### Which of the crystals that contain magnesium has the wanted minimum direct gap

Among 9 crystals that contain magnesium, one with a minimum direct gap of 2.679 eV is sought, within 0.100 eV. The minimum direct gap comes from G0W0@PBE runs in ABINIT 10.8.3, one candidate after the other. Atomic positions and cells were first relaxed with PBE.

The mean atomic mass of each candidate is already known:

| candidate | structure | mean atomic mass (u) |
|---|---|---|
| MgZnCdO3 | P3m1 | 42 |
| MgSe | rock salt | 52 |
| MgZn2O3 | P-3m1 | 34 |
| CaMgAsI | Pmm2 | 67 |
| MgO | wurtzite | 20 |
| MgHfO3 | cubic perovskite | 50 |
| MgO | zinc blende | 20 |
| MgF2 | fluorite | 21 |
| MgTiO3 | cubic perovskite | 24 |

In earlier results for crystals that contain magnesium, mean atomic mass and minimum direct gap mostly move in opposite directions. A candidate with a higher mean atomic mass is therefore expected to have a smaller minimum direct gap.

1. The search starts with MgO (zinc blende), which gives 5.649 eV.
2. Since the value is too high, MgZn2O3 is tried next for its higher mean atomic mass of 34 u. It gives 3.107 eV.
3. The result exceeds the target, so a crystal with a higher mean atomic mass follows. MgZnCdO3, with 42 u, gives 1.196 eV.

After three runs, no match has been found. The results and the guiding rule place the mean atomic mass of the wanted crystal between 34 u and 42 u, but no untried candidate lies in that interval. The nearest value came from MgZn2O3: 3.107 eV.